The question addressed here is what pressure gives GaBP2 (P-4m2) a density of 4.24 g/cm³, allowing a deviation of 0.03 g/cm³. It is answered by calculations with PBEsol in ABINIT. Results can be obtained at 0, 5, 10, 15 and 20 GPa, but not at intermediate or further settings.

The first run, at 0 GPa, gives 3.81 g/cm³. The result up to this point is too low. Given that pressure raises the density, the setting 10 GPa is taken next, and it gives 4.11 g/cm³.

From a linear estimate based on the last two runs, about 14.3 GPa is expected to give the target. The calculation is therefore run at 15 GPa and returns 4.23 g/cm³. The value 4.23 g/cm³ obtained at 15 GPa satisfies the target, so no further runs are required.